**Finding the biaxial strain in the (010) plane that gives TiSi (Cmmm) a target minimum optical phonon frequency**

The question is which biaxial strain in the (010) plane brings the minimum optical phonon frequency of TiSi (Cmmm) to 138 cm⁻¹ within 1 cm⁻¹. I calculate this with PBEsol in GPAW. My calculations cover -1, -0.5, 0, +0.5 and +1 % and nothing else.

The run at 0 % comes first and gives 147 cm⁻¹.

This is above the target, and one run does not show which way to move. A second run at +1 % gives 156 cm⁻¹.

From a straight line through the last two points, the target should lie at about -1.00 %. The closest setting I can use is -1 %, and it gives 138 cm⁻¹.

This falls within the tolerance, so I ended the search.